At which biaxial strain in the (001) plane does the mean nearest-neighbour distance of WO3 (P4/nmm) reach 1.839 Å, within 0.002 Å? This is answered with LDA calculations in Quantum ESPRESSO. The available settings are -1.6, -0.8, 0, +0.8 and +1.6 %. Runs at other values are not possible.

Run 1 is at 0 %. It gives 1.829 Å.

So far the result is too low. From physics we know that stretching a crystal usually moves its atoms apart. Following that, the next run is at +0.8 %, which gives 1.839 Å.

Since this lies within the tolerance, the setting is accepted and the search ends.